We search 10 gold-doped crystals for a change in volume per atom of 1.558 %, within 0.080 %, running EAM in LAMMPS 22 Jul 2025 on a single candidate at each step.

For each candidate, earlier calculations supply the distance to the site's neighbours, shown in the table that follows.

| candidate | crystal structure | defect | mean distance to neighbours (Å) |
|---|---|---|---|
| NiPd | WC type | Au-doped, cell of 36 atoms | 2.7077 |
| Ni | fcc | Au-doped, cell of 27 atoms | 2.5371 |
| Fe2Co3Ni3 | P-4m2 | Au-doped, cell of 32 atoms | 2.5668 |
| NiPt | P4/mmm | Au-doped, cell of 32 atoms | 2.6374 |
| Al4Ag3 | I4/mmm | Au-doped, cell of 35 atoms | 2.8725 |
| Ta | bcc | Au-doped, cell of 32 atoms | 2.8913 |
| ZrNi5 | F-43m | Au-doped, cell of 24 atoms | 2.8282 |
| Mg | fcc | Au-doped, cell of 27 atoms | 3.1300 |
| Al4CuPt3 | R3 | Au-doped, cell of 32 atoms | 2.6908 |
| FePd | R-3m | Au-doped, cell of 32 atoms | 2.6674 |

The search draws on earlier results for gold-doped crystals, which show that a larger distance to the site's neighbours mostly comes with a smaller change in volume per atom.

The first candidate is Au-doped Mg, with a change in volume per atom of -1.781 %.

To bring the result up toward the target, we choose a smaller distance to the site's neighbours: Au-doped FePd with 2.6674 Å, giving 0.364 %.

Too low, so we turn to Au-doped Fe2Co3Ni3, whose distance to the site's neighbours of 2.5668 Å is smaller. It gives 1.522 %.

This meets the target of 1.558 %, and the search stops after three runs.